Biaxial strain in the (11-20) plane needed to reach a target density in Ba2AuPtAs2 (P-6m2)

The task is to find the biaxial strain in the (11-20) plane at which Ba2AuPtAs2 (P-6m2) has a density of 8.364 g/cm³, to within 0.020 g/cm³. The calculations use PBE in the unnamed code. The runs were limited to -1.5, -0.75, 0, +0.75 and +1.5 %, and any answer has to be chosen from among these settings.

The search starts at 0 %, and the value there is 8.273 g/cm³. Because stretching a crystal usually lowers its density, a result that is too low tells us which side to search on. The next run uses -0.75 % and gives 8.351 g/cm³. The run at -0.75 % gives 8.351 g/cm³, which meets the target. In total the search needed two runs.